### Setting the volume per atom of Nb4AsP3 (C2) through the biaxial strain in the (001) plane

The task is to find the biaxial strain in the (001) plane at which Nb4AsP3 (C2) has a volume per atom of 15.94 Å³, within 0.03 Å³. I use PBEsol calculations in GPAW for it. I can run the calculations at -0.8, 0, +0.8 and +1.6 % and at no other settings.

At +1.6 %, the first run comes out at 16.34 Å³.

The value so far is too high. Since stretching a crystal usually gives it more volume, I move to 0 %, which gives 15.93 Å³.

That is within the tolerance, and the search stops here.

By interpolation between the runs, the value would be exactly 15.94 Å³ at about +0.039 %.